Finding the biaxial strain in the (001) plane at which Co2NiPdGe4 (Pm) reaches a target density

The question addressed here is the biaxial strain in the (001) plane needed for the density of Co2NiPdGe4 (Pm) to reach 8.44 g/cm³ within 0.01 g/cm³. It is answered by PBE calculations run in the unnamed plane-wave code. Calculations are available only at -0.75, 0, +0.75 and +1.5 %.

At 0 %, the starting point, the value is 8.38 g/cm³. So far the value is too low. It is known that stretching a crystal usually lowers its density. The next run accordingly used -0.75 % and obtained 8.44 g/cm³. This meets the target 8.44 g/cm³ within the tolerance, and no further run is needed.